### A surface energy target and a screen of films that contain tellurium

Among 13 films that contain tellurium, which one reaches a surface energy of 0.57 J/m², within 0.01 J/m²? Candidates are calculated one by one with Stillinger-Weber in LAMMPS.

Based on earlier calculations, the candidates have the following mean nearest-neighbour distance:

| candidate | crystal structure | film | mean nearest-neighbour distance (Å) |
|---|---|---|---|
| Zn5Te2Se2S(11-20) | R3m | 8.3 Å | 2.47 |
| Zn5Te2SeS2(010) | Imm2 | 8.2 Å | 2.46 |
| Zn4TeSeS2(010) | Cm | 10.1 Å | 2.41 |
| Cd2Hg2Te3Se(11-20) | R3m | 11.6 Å | 2.73 |
| Zn3Te2Se(100) | Imm2 | 8.4 Å | 2.52 |
| Zn4HgTeSe4(100) | Imm2 | 8.4 Å | 2.49 |
| Cd6TeS5(100) | C2 | 6.3 Å | 2.55 |
| Cd6TeSe2S3(10-10) | P31m | 13.0 Å | 2.56 |
| HgZnTe2(110) | I-42d | 11.1 Å | 2.68 |
| ZnCdTeSe(11-20) | R3m | 10.9 Å | 2.55 |
| Zn5Te2Se3(100) | Imm2 | 8.2 Å | 2.50 |
| Cd5TeSe2S2(100) | Imm2 | 8.6 Å | 2.58 |
| ZnCd2Hg3Te3S3(010) | Cm | 13.0 Å | 2.53 |

For films that contain tellurium, earlier results suggest that a larger mean nearest-neighbour distance usually comes with a lower surface energy, so the choice follows that trend.

Starting with Zn5Te2Se3(100), the result is 0.82 J/m². Since the result is above the target, I picked HgZnTe2(110), with a larger mean nearest-neighbour distance of 2.68 Å, and got 0.56 J/m². This crystal matches 0.57 J/m² within tolerance, which ends the search.